The mean nearest-neighbour distance of NbP (I4_1md) is to reach 2.5373 Å, within 0.0020 Å, by choice of the biaxial strain in the (001) plane. Runs use MS2 in VASP 6.6.1. The settings open to calculation are -2, -1, 0, +1 and +2 %, and no others.

A first run at 0 % yields 2.5303 Å.

The value so far is too low. Since stretching a crystal usually moves its atoms apart, the next run uses +1 %, which gives 2.5360 Å. The result is within the tolerance, and the search stops.